Which of the crystals of space group P4/nmm has the wanted elastic constant C11

Out of 9 crystals of space group P4/nmm, we want the one with an elastic constant C11 of 228.7 GPa, within 10.0 GPa. Calculations use MACE-MPA-0 in MACE 0.3.16 and treat one candidate at a time.

Before starting, it helps to collect what earlier calculations tell us about the mean nearest-neighbour distance of each candidate:

```
candidate  mean nearest-neighbour distance (Å)
ZrSiSe                                   2.708
ZrSiS                                    2.618
LaNiBP                                   2.252
LaAgBiSb                                 3.103
Ta2Ni3                                   2.597
SmZnSi                                   2.757
CrWN                                     2.000
ZrSiO                                    2.288
TiVN                                     2.002
```

Among crystals of space group P4/nmm, a larger mean nearest-neighbour distance has so far mostly gone with a lower elastic constant C11. This guides the choice of the next candidate.

1. The first calculation, for SmZnSi, gives 127.1 GPa.
2. The result is below target, so ZrSiO, with a smaller mean nearest-neighbour distance of 2.288 Å, is next. It gives 333.5 GPa.
3. Drawing a straight line through the last two results, we expect the target at a mean nearest-neighbour distance of roughly 2.526 Å. We take Ta2Ni3 (2.597 Å) and obtain 225.8 GPa.

This crystal matches the target of 228.7 GPa, and the search ends after three runs.